Which of 8 crystals of space group P3m1 that contain nitrogen has a minimum direct gap of 1.89 eV, within 0.03 eV? To find out, the minimum direct gap is calculated for one candidate at a time with HSE06@PBE in GPAW 26.7.0. The structures used here were not relaxed with the same method but had been relaxed beforehand with PBE+D3(BJ).

The following table gives the known mean atomic mass of each candidate.

```
candidate  mean atomic mass (u)
SiGePb2N4                 71.39
SiPbN2                    65.82
AlB3PN3                   16.55
AlBN2                     16.45
InAlN2                    42.45
InSbPN                    70.39
GaB3PN3                   21.89
SnNCl                     56.06
```

The choice of candidates is guided by what earlier results show for crystals of space group P3m1 that contain nitrogen, namely that those with a higher mean atomic mass mostly have a smaller minimum direct gap. For the first candidate, AlBN2, the minimum direct gap is found to be 3.05 eV. Since the value lies above the target, we turn to a crystal with a higher mean atomic mass, namely SnNCl with 56.06 u, and obtain 1.92 eV. This crystal is therefore the one the search was looking for.